## Matching a set ionisation energy: survey of films with (11-20) faces

We require a crystal, from 10 films with (11-20) faces, whose ionisation energy is 4.34 eV (tolerance 0.05 eV). Each candidate is calculated in turn with VASP at the HSE06 level. The crystal structures were relaxed beforehand with PBE. For each candidate, the band gap from previous calculations is tabulated below.

| candidate | crystal structure | film | band gap (eV) |
|---|---|---|---|
| Cs2RbTlI4(11-20) | – | 11 Å, Tl at the surface | 4.34 |
| Cd3SeS2(11-20) | P3m1 | 4.3 Å | 2.97 |
| AlGaSbP(11-20) | P3m1 | 4.1 Å | 2.29 |
| B2PN(11-20) | P3m1 | 7.2 Å | 1.89 |
| MgZnO2(11-20) | R-3m | 4.6 Å | 1.62 |
| Al4GaP5(11-20) | R3m | 3.9 Å | 2.96 |
| MgAl2N2(11-20) | R-3m | 7.6 Å | 1.16 |
| Mg2ZnCdO4(11-20) | R3m | 7.8 Å | 2.63 |
| BeTe(11-20) | wurtzite | 4.0 Å | 3.77 |
| SrCeO3(11-20) | P3m1 | 3.9 Å | 3.75 |

Among films with (11-20) faces, a larger band gap has generally gone with a higher ionisation energy in earlier results, and the search is steered accordingly.

First candidate: BeTe(11-20), giving an ionisation energy of 6.48 eV.

Since the value is too high, the search moves to a smaller band gap and takes MgAl2N2(11-20) (1.16 eV), which yields 4.32 eV.

This is the crystal sought, and the search ends after two runs.